### Finding the pressure for a target lattice parameter c in V5CN4 (R-3m)

We look for the pressure at which V5CN4 (R-3m) has a lattice parameter c of 35.342 Å. A deviation of up to 0.020 Å is accepted. The calculations use PBEsol in the unnamed code. Runs can be carried out at 0, 3, 6 and 9 GPa and at no other settings.

At 6 GPa, the first run gives 35.186 Å. The current value is too low. From physics, pressure usually shortens the lattice parameters. The search therefore moves to 3 GPa. This run gives 35.283 Å. The last two runs define a straight line. That line meets the target at about 1.2 GPa. The next run is at the nearest available setting, 0 GPa, and gives 35.386 Å. Between 0 GPa and 3 GPa the result passes the target of 35.342 Å. Neither of these neighbouring settings lands within the tolerance. There is no further setting between them. The closest is 0 GPa, giving 35.386 Å. Linear interpolation places the target at about 1.3 GPa.